Which of 13 crystals that contain tantalum has a density of 6.1 g/cm³, within 0.3 g/cm³? The candidates are calculated one by one with PBEsol in VASP 6.6.1. The following table gives the mean atomic mass of every candidate, which is known in advance.

| candidate | mean atomic mass (u) |
|---|---|
| TiTaZnSi (Fmmm) | 80.6 |
| LaTa3Pb3O12 (R3m) | 78.7 |
| HfTaNi6 (P-6m2) | 88.9 |
| YTaGe2O8 (I-4m2) | 45.3 |
| TaSiGe (P3_212) | 93.9 |
| Y3Ta2Al3O14 (C2) | 42.4 |
| TaNb3C4 (Pmmm) | 63.5 |
| TaNb2GeO8 (Pmm2) | 47.3 |
| TaCrC2 (P4/mmm) | 64.2 |
| Ta2Al8NiCu (P4/mmm) | 58.3 |
| TaNbAg2O6 (C2) | 58.6 |
| TaNbN (Cm) | 96.0 |
| SrTaZn4Sb4 (P2/m) | 101.7 |

Within crystals that contain tantalum, earlier results show a higher density mostly accompanying a higher mean atomic mass, which guides the selection.

1. The first candidate is TaSiGe, whose density comes out as 10.4 g/cm³.
2. With the value too high, TaNbAg2O6 is chosen next for its lower mean atomic mass of 58.6 u. Its result is 6.1 g/cm³.

Having reached the target after two runs, the search ends with this crystal.